Calculations with PBEsol in VASP 6.6.1 are used, one candidate at a time, to find which of 12 films with (100) faces that contain antimony reaches a work function of 4.07 eV, allowing 0.02 eV. Earlier calculations give the mean nearest-neighbour distance of each candidate, as listed in the table below.

```
candidate       crystal structure                     film  mean nearest-neighbour distance (Å)
TiGaSb(100)                  Fdd2                    5.3 Å                                2.597
LaInRh2Sb(100)               I4mm                    4.4 Å                                2.581
LaPd2Sb2(100)              P4/nmm                    6.9 Å                                2.736
OsSb2(100)                   Pnnm                    8.9 Å                                2.570
LaSbTe(100)                P4/nmm                    6.5 Å                                3.113
Ga2In3Sb5(100)                 C2                    5.0 Å                                2.760
ZrGeSb(100)                P4/nmm                    5.7 Å                                2.799
CoSbS(100)                 Pmn2_1                    8.9 Å                                2.232
Mn2Sb(100)                 P4/nmm                    7.7 Å                                2.585
Cs5Sr2Sb3(100)             I4/mmm                    8.8 Å                                3.575
InNi2Sb(100)               Pmn2_1                    3.8 Å                                2.490
In5Sb3As2(100)                  –  14 Å, As at the surface                                2.855
```

Earlier results for films with (100) faces that contain antimony show that those with a larger mean nearest-neighbour distance mostly have a smaller work function, and this guides the choice of candidates.

The first candidate is LaPd2Sb2(100), with a calculated work function of 4.11 eV. The value is too high, which points to a larger mean nearest-neighbour distance. The next choice, Ga2In3Sb5(100) at 2.760 Å, yields 4.08 eV. The value is close enough to the target of 4.07 eV, so the search ends with this crystal.